## FeCo2NiB2 (Fmm2): steering its mean nearest-neighbour distance with the biaxial strain in the (100) plane

The task is to find the biaxial strain in the (100) plane at which FeCo2NiB2 (Fmm2) has a mean nearest-neighbour distance of 2.0765 Å, within 0.0010 Å. Calculations with PBEsol, run in VASP 6.6.1, provide the answer. The available runs cover -3, -2, -1 and 0 % and nothing in between.

At -1 %, the first calculation yields 2.0971 Å. The value so far is too high. Since stretching a crystal usually moves its atoms apart, the next setting to try is -2 %, which gives 2.0863 Å. A straight line through the last two runs reaches the target at about -2.9 %. The nearest available setting is -3 %, which gives 2.0765 Å. This lies close enough to the target to end the search.

Here are all the runs from this search, in the order they were carried out.

```
strain (%)  mean nearest-neighbour distance (Å)
-1                                       2.0971
-2                                       2.0863
-3                                       2.0765
```